In this example, runs with PBEsol in VASP are made at different settings of strain along [001] under uniaxial stress until the volume per atom of Si8Ge3C5 (Cm) lies within 0.010 Å³ of 13.460 Å³. Calculations are available only at the following settings: -2.4, -1.2, 0, +1.2 and +2.4 %.

A first calculation at 0 % gives 13.576 Å³. The value so far is too high. Since stretching a crystal usually gives it more volume, the next setting is -1.2 %, which gives 13.522 Å³. A straight line through the last two runs reaches the target at about -2.6 %. The nearest available setting is -2.4 %, which gives 13.457 Å³. The result lies within the tolerance of the target value, and the search stops after three runs.

All runs described above are collected in the following table in the order of execution.

```
strain (%)  volume per atom (Å³)
0                         13.576
-1.2                      13.522
-2.4                      13.457
```